**Screening films that contain aluminium for a given electron affinity**

Among 13 films that contain aluminium, which has an electron affinity of 3.08 eV, within 0.09 eV? To find out, we calculated the electron affinity of one candidate at a time with PBE0@PBE in GPAW. All structures were taken from an earlier relaxation with r2SCAN. Earlier calculations give the band gap of every candidate. These values are collected in the table below.

| candidate | crystal structure | film | band gap (eV) |
|---|---|---|---|
| Al2InN3(110) | Cmc2_1 | 14.7 Å | 3.5 |
| YAlO3(11-20) | R-3c | 10.5 Å | 6.5 |
| Al4GaSb5(010) | Imm2 | 10.9 Å | 1.8 |
| Al2InP3(11-20) | P3m1 | 8.0 Å | 2.8 |
| AlIn2AsP2(010) | Cm | 6.2 Å | 2.0 |
| Al3SbAs2(110) | – | 12 Å, Sb at the surface | 1.7 |
| Al2InBP4(11-20) | P3m1 | 3.8 Å | 2.7 |
| Al2GaAs3(11-20) | P3m1 | 8.0 Å | 2.5 |
| Al2SbAs(11-20) | R3m | 10.5 Å | 1.8 |
| Al2GaSb2As(010) | Imm2 | 19.1 Å | 1.8 |
| Al2O3(11-20) | R3m | 10.6 Å | 5.9 |
| Cs3AlF6(110) | Fm-3m | 6.5 Å | 7.5 |
| Al2GaInN4(010) | Cm | 4.8 Å | 2.9 |

Among films that contain aluminium, a larger band gap mostly goes with a smaller electron affinity, according to earlier results. This guides which candidate to try next.

We started with Al2GaSb2As(010), which gives 3.72 eV. This is above the target, so we turned to Al2GaInN4(010), whose band gap of 2.9 eV is larger. Its result is 3.54 eV. A straight line through the last two results puts the target at a band gap of about 5.7 eV. Of the candidates left, Al2O3(11-20) comes nearest (5.9 eV), and it gives 2.46 eV. The result falls short of the target, which points to a crystal with a smaller band gap. For Al2InN3(110), with 3.5 eV, the value is 3.07 eV. The search is complete: this is the crystal being looked for.